For Rb2O (antifluorite), a change in volume per atom of -1.749 % is wanted, with a tolerance of 0.200 %. The pressure is changed from run to run, and the change in volume per atom is calculated each time with optB88-vdW in CP2K. Calculations can be run only at the following settings: 0.5, 1, 1.5 and 2 GPa.

The search is started at 2 GPa, where -5.990 % is obtained. The first run was made at an end of the range, and the value obtained was too low. Only the settings on one side therefore remain, so 1.5 GPa is tried next. It gives -4.673 %.

By a linear estimate through the last two points, about 0.39 GPa would be needed. The run is therefore made at 0.5 GPa, the nearest available setting, and gives -1.700 %. This is within the tolerance, so the search is complete.

The table below summarises the runs described above, listed in the order in which they were performed.

| pressure (GPa) | change in volume (%) |
|---|---|
| 2 | -5.990 |
| 1.5 | -4.673 |
| 0.5 | -1.700 |